The question: which of 11 crystals with the cubic perovskite structure that contain oxygen has a minimum direct gap of 4.97 eV, within 0.10 eV? We calculate the minimum direct gap with HSE06 in VASP, one candidate at a time. Here is the volume per atom for each candidate, taken from earlier calculations.

```
candidate  volume per atom (Å³)
BaSiO3                   10.751
CaSnO3                   12.967
CaSiO3                    9.099
SiPbO3                   10.142
SrSiO3                    9.747
YGaO3                    10.911
NaTaO3                   12.243
BaTiO3                   12.597
HfGeO3                   13.363
KNbO3                    12.611
ZrGeO3                   13.739
```

Among crystals with the cubic perovskite structure that contain oxygen, a larger volume per atom mostly goes with a smaller minimum direct gap, according to earlier results. That helps us pick the next candidate. First up is ZrGeO3, with a minimum direct gap of 2.85 eV. Below the target, so we choose YGaO3, whose volume per atom of 10.911 Å³ is smaller, and obtain 5.02 eV. So this is the crystal we wanted, and the search ends here.